At which pressure does the volume per atom of Zn2CdHgS4 (P3m1) reach 22.28 Å³, within 0.10 Å³? Calculations with MACE-MPA-0 in MACE answer this question. Calculations can only be run at 0, 2, 4, 6 and 8 GPa.

The first run, at 0 GPa, gives 23.31 Å³. So far the value is too high. Since pressure lowers the volume per atom, the next setting lies on the side that corrects this, and 4 GPa gives 21.95 Å³.

The results at 0 GPa and 4 GPa lie on either side of the target. The run at 2 GPa in between yields 22.57 Å³. Neither 2 GPa nor 4 GPa comes within the tolerance, although their results enclose 22.28 Å³ and no setting lies between them. Of the two, 2 GPa is closer, with 22.57 Å³. Interpolating linearly gives about 2.9 GPa as the point where 22.28 Å³ would be reached.